The aim was to identify which of 14 crystals that contain cadmium had a band gap of 0.41 eV within 0.05 eV. Candidates were calculated one after the other with PBE+D3(BJ) in Quantum ESPRESSO. Structural relaxation had been performed beforehand with PBE. For all candidates, the mean atomic mass was available beforehand and is listed below.

```
candidate           mean atomic mass (u)
Cd3HgTe2Se2 (P3m1)                118.87
CdO (rock salt)                    64.20
Zn3Cd2O5 (R3m)                     50.10
Zn4Cd4SeS7 (P3m1)                  63.41
CdSeO4 (Cmcm)                      42.56
In3Cd (P6_3/mmc)                  114.22
Zn2CdO3 (Cm)                       48.53
MgCdSeS (P3m1)                     61.94
Cd3HgSe2S2 (Pm)                    94.99
HgCdTe2 (P-4m2)                   142.05
Cd5Te2SeS2 (I-4m2)                 96.03
Mg3Zn4CdO8 (Pm)                    35.93
HgCdSe2 (P-4m2)                   117.74
Mg2Cd2TeSe3 (Pmm2)                 79.74
```

Among crystals that contain cadmium, a higher mean atomic mass had mostly gone with a smaller band gap in earlier results, and this was used to select the next candidate.

For MgCdSeS, calculated first, the band gap came out as 1.35 eV.

To lower the result, we selected HgCdSe2, whose mean atomic mass of 117.74 u was higher, and obtained 0.00 eV.

A linear estimate from the last two results indicated a mean atomic mass of about 100.79 u. The nearest remaining candidate, Cd5Te2SeS2 (96.03 u), yielded 0.38 eV.

This crystal was accordingly the one sought, and no further candidates were examined after three runs.